With HSE06 in the unnamed code, 10 crystals that contain carbon are calculated one at a time until a band gap within 0.08 eV of 6.01 eV is found. The structures used here come from an earlier relaxation carried out with PBE.

Already available for all candidates is the mean atomic mass, tabulated below.

```
candidate          mean atomic mass (u)
Si4SnC5 (I-4m2)                    29.1
HgSnCO (R3m)                       86.8
TaNbCN (Pmm2)                      75.0
SiGe2Pb3C6 (P31m)                  72.3
Ga2CO (R3m)                        41.9
CoAuSe2C2 (Pc)                     73.0
SnC (R3m)                          65.4
KCaCO3F (P-6m2)                    22.6
HfSi6C7 (R3m)                      30.8
Sc2CO (R3m)                        29.5
```

For crystals that contain carbon, previous results show that the band gap is mostly smaller where the mean atomic mass is higher. The next candidate is chosen with this in mind.

First to be calculated is SnC, with 1.49 eV.

This is too low, so a crystal with a lower mean atomic mass is taken next: KCaCO3F, with 22.6 u. It gives 6.06 eV.

This is the crystal that was sought, and the search ends.